**Selection of a crystal from crystals of space group P6_3mc by its minimum direct gap**

Sought: a crystal among 8 crystals of space group P6_3mc whose minimum direct gap is 2.45 eV, within 0.10 eV. The minimum direct gap is obtained with mBJ in VASP, for one candidate at a time. The crystal structures had been relaxed with PBEsol before these calculations.

The mean atomic mass of each candidate is already known and is listed below.

\begin{tabular}{lr}
\hline
candidate & mean atomic mass (u) \\
\hline
AlGa2P3 & 43.2 \\
AlGa2N3 & 34.7 \\
MgS & 28.2 \\
SiSn6O8 & 57.9 \\
SiGeO4 & 27.5 \\
TaBC2 & 53.9 \\
MgZn2O3 & 33.8 \\
AlGa2As3 & 65.2 \\
\hline
\end{tabular}

The choice was guided by earlier results for crystals of space group P6_3mc, in which the minimum direct gap is mostly smaller where the mean atomic mass is higher.

1. For the first candidate, MgZn2O3, a value of 3.16 eV is found.
2. A crystal with a higher mean atomic mass is required, as the last value is too high. AlGa2N3, whose mean atomic mass is 34.7 u, yields 3.64 eV.
3. The result for AlGa2N3 has moved away from the target, against the rule of thumb, so the mean atomic mass is not all that counts. The search is continued. Since the value is too high, a candidate with a higher mean atomic mass is chosen. AlGa2P3 (43.2 u) gives 2.49 eV.

The target 2.45 eV is thereby met, so this crystal was taken as the one looked for.